### Finding the right strain along [0001] under uniaxial stress for a chosen density in Sb2TeSe2 (R-3m)

Calculations with r2SCAN+D4, run in VASP 6.6.1, are used to find the strain along [0001] under uniaxial stress that brings the density of Sb2TeSe2 (R-3m) to 5.978 g/cm³, allowing 0.008 g/cm³ either way. Only certain settings are open to the calculations here, namely -2, -1, 0, +1 and +2 %.

Starting at 0 %, we obtain 6.058 g/cm³. At this point the value is too high. It is well established that stretching a crystal usually lowers its density, so +1 % is the sensible next step. It gives 6.017 g/cm³.

If the last two results are joined by a straight line, the target lies at about +2.0 %. The nearest setting available, +2 %, gives 5.975 g/cm³. That is within the tolerance, so the search stops here.